**Memo: biaxial strain in the (0001) plane needed to reach a target volume per atom for Ca3FeN3 (P6_3/m)**

Target: a volume per atom of 15.301 Å³ for Ca3FeN3 (P6_3/m), within 0.020 Å³. The setting varied is biaxial strain in the (0001) plane, and the volume per atom is calculated with PBEsol using VASP. Runs are available only at -0.5, 0, +0.5 and +1 %.

A first calculation at 0 % returns 15.408 Å³.

So far the value is too high, and stretching a crystal usually gives it more volume. On that basis −0.5 % is next. Outcome: 15.294 Å³.

This lies within tolerance of the target of 15.301 Å³, and the search ends after two runs.